### Target band gap of InN (zinc blende): scan over shear strain between [110] and [001]

Calculations with HSE06 in the unnamed plane-wave code were run for InN (zinc blende) to find the shear strain between [110] and [001] giving a band gap of 0.35 eV, within 0.01 eV. Only the settings 0, +2.25, +4.5 and +6.75 % were accessible to the calculations.

The search began with a run at +2.25 % and a result of 0.49 eV. Because the value was too high and one run could not tell the direction, the next run was placed at 0 %. It gave 0.53 eV. That moved away from the target, and we turned to the other side with a run at +4.5 %, which gave 0.43 eV. A straight line through the last two runs reached the target at about +8.1 %. The nearest available setting was +6.75 %, which gave 0.36 eV. With this result inside the tolerance, the search was complete after four runs.

Each run described above appears in the table that follows, in the order in which it was carried out.

```
strain (%)	band gap (eV)
2.25	0.49
0	0.53
4.5	0.43
6.75	0.36
```